### Searching crystals that contain phosphorus for a target estimated Vickers hardness

The question here is which of the 11 crystals that contain phosphorus comes to an estimated Vickers hardness of 5.6 GPa, to within 0.1 GPa. Calculations are done one candidate at a time, with PBEsol in VASP. The table below lists the formation energy of each candidate, taken from earlier calculations.

```
candidate	formation energy (eV/atom)
Al3InAs3P (Amm2)	-0.3876
B4AsP3 (Amm2)	-0.3202
GaIn2P3 (P3m1)	-0.2386
Al2In3As3P2 (R3m)	-0.2880
Al4Sb3P (Pmm2)	-0.1900
Al3Sb2P (P3m1)	-0.1922
Al4As3P (Pmm2)	-0.4646
In4SbAs2P (R3m)	-0.1384
In3AsP2 (P3m1)	-0.1946
Al2GaP3 (Imm2)	-0.5142
Ga4As3P (P-43m)	-0.3327
```

Earlier work on crystals that contain phosphorus suggests that their formation energies and estimated Vickers hardnesses mostly move in opposite directions, a higher formation energy going with a lower estimated Vickers hardness. That guided the selection here.

A first calculation for In4SbAs2P returns 3.7 GPa. The value is below the target, so Al4Sb3P is chosen for its lower formation energy of -0.1900 eV/atom. Its result is 4.8 GPa. On a linear estimate the target corresponds to a formation energy of about -0.2275 eV/atom. Among those left, GaIn2P3 lies closest with -0.2386 eV/atom. Its result is 5.5 GPa. This crystal is therefore the one sought, and the search ends here.